At which strain along [001] under uniaxial stress would the volume per atom of HfNiSi (half-Heusler) come to 15.773 Å³, within 0.008 Å³? We answered this with PBEsol runs in VASP 6.6.1. Runs were possible only at 0, +0.75, +1.5 and +2.25 %.

Starting at 0 %, we obtained 15.599 Å³.

The result so far was too low. It is known that stretching a crystal usually gives it more volume, so +0.75 % was chosen next and gave 15.655 Å³.

A straight line through the last two runs reached the target at about +2.33 %. The nearest available setting was +2.25 %, which gave 15.768 Å³.

The value was within the tolerance, which ended the search.

The table below lists all runs described above, in the order in which they were made.

```
strain (%)  volume per atom (Å³)
0                         15.599
0.75                      15.655
2.25                      15.768
```